The aim here is an in-plane stress of 14.99 GPa for C (Ia-3), to within 3.00 GPa, by adjusting the biaxial strain in the (110) plane. Each trial is a calculation with r2SCAN in VASP 6.6.1. Only the following settings can be computed: -2.4, -1.2, +1.2 and +2.4 %.

A first calculation at −1.2 % yields −14.60 GPa. It is known that more stretching needs more tensile stress. Because the result obtained so far is too low, the next run uses +2.4 %, and it yields 24.52 GPa.

Drawing a straight line through the two most recent results points to about +1.5 %. We take the closest setting, +1.2 %, and get 13.01 GPa. The value now falls within the accepted range around the target, so the search is complete after three runs.